**Screening crystals that contain nitrogen by density**

This exercise looks for a density of 11.456 g/cm³, within 0.300 g/cm³, among 15 crystals that contain nitrogen. Candidates are run one after the other with SCAN in GPAW 26.7.0.

Below, the candidates are listed with their known mean atomic mass.

| candidate | mean atomic mass (u) |
|---|---|
| AlN (wurtzite) | 20 |
| InN (zinc blende) | 64 |
| GaAlN2 (P4/mmm) | 31 |
| HfMoN2 (P-6m2) | 76 |
| Sc2GaN3 (P-3m1) | 34 |
| NaNbN2 (R-3m) | 36 |
| TiMoN2 (P-6m2) | 43 |
| InN (rock salt) | 64 |
| ZrMoN2 (P-6m2) | 54 |
| TaN (rock salt) | 97 |
| B4AsN3 (P3m1) | 20 |
| NbN (WC type) | 53 |
| TiN (rock salt) | 31 |
| VN (rock salt) | 32 |
| LiNbN2 (R-3m) | 32 |

Among crystals that contain nitrogen, a higher mean atomic mass has mostly gone with a higher density in earlier results. The search uses this to choose candidates.

Starting with AlN, we get 3.271 g/cm³. This is too low, so the next candidate has a higher mean atomic mass: HfMoN2, with 76 u. It gives 11.602 g/cm³. With this result the target of 11.456 g/cm³ is met, and the search among the crystals is complete.